Here the task is to find which strain along [010] under uniaxial stress gives Zr4TeO7 (Pmm2) a volume per atom of 13.88 Å³, within 0.02 Å³, and PBEsol calculations in the unnamed code do the work. Keep in mind, though, that runs are possible at -2.4, -1.2, 0, +1.2 and +2.4 % and nowhere in between.

Beginning at 0 %, the result is 14.06 Å³. The value so far is too high, and since stretching a crystal usually gives it more volume, the next setting to try is −1.2 %, which gives 13.96 Å³. The linear estimate from the last two runs is about −2.2 %. We take −2.4 %, as close as we can get, which gives 13.88 Å³. This lands close enough to 13.88 Å³, so we are done after three runs.